Which strain along [11-20] under uniaxial stress gives Co3RuSi3Ge (R3) a volume per atom of 11.883 Å³, within 0.006 Å³? Runs with PET-OMat-S in UPET 0.3.1 are used to find it. Runs are available only at -0.8, 0, +0.8 and +1.6 %.

Starting at +0.8 %, the calculation gives 11.926 Å³.

So far the result is too high. Because stretching a crystal usually gives it more volume, the search moved to 0 %. That run gave 11.885 Å³.

This is within the tolerance of the target, so the search stops.